Calculations with r2SCAN in VASP were used to find the strain along [010] under uniaxial stress that brings the uniaxial stress of Al3InN4 (Cm) to -3.369 GPa within 0.500 GPa. Within this data set, the setting takes the values -1.5, -0.75, +0.75 and +1.5 % only.

A first run was made at +1.5 %. It gives 4.119 GPa. It is known that more stretching needs more tensile stress. As the value so far is too high, the next run used -0.75 % and yielded -2.179 GPa. From a straight line through the previous two runs, the target is expected at about -1.18 %. The next run was therefore made at -1.5 % and gives -4.439 GPa. Neither -1.5 % nor -0.75 %, which are neighbouring settings, gives a result within the tolerance of the target, although the target of -3.369 GPa lies between their results. The closer of the two is -1.5 %, at -4.439 GPa. The target would be reached at about -1.14 % on a straight line between them.